## Using strain along [001] under uniaxial stress to adjust the minimum direct gap of SiGeSn2O8 (Cmmm)

The goal is a minimum direct gap of 2.084 eV for SiGeSn2O8 (Cmmm), with a tolerance of 0.020 eV. We vary the strain along [001] under uniaxial stress and calculate each case with r2SCAN in VASP 6.6.1. These results rest on structures relaxed with PBEsol, which is another method than the one used here. Not every setting can be computed. The runs are limited to -2.4, -1.2, 0, +1.2 and +2.4 %.

A first calculation at -2.4 % gives 2.318 eV.

The first setting tried was the outermost one available. The value it produced was too high. Only one direction is left open. The next run uses 0 % and returns 2.168 eV.

Following the straight line through the last two runs leads to about +1.3 %. So the next run is at +1.2 %, which yields 2.090 eV.

The result lies within the tolerance, so no further runs are needed.

The runs described so far are gathered below. Each row is one run, listed in the order in which it was made.

```json
[
  {"strain (%)": -2.4, "minimum direct gap (eV)": 2.318},
  {"strain (%)": 0, "minimum direct gap (eV)": 2.168},
  {"strain (%)": 1.2, "minimum direct gap (eV)": 2.090}
]
```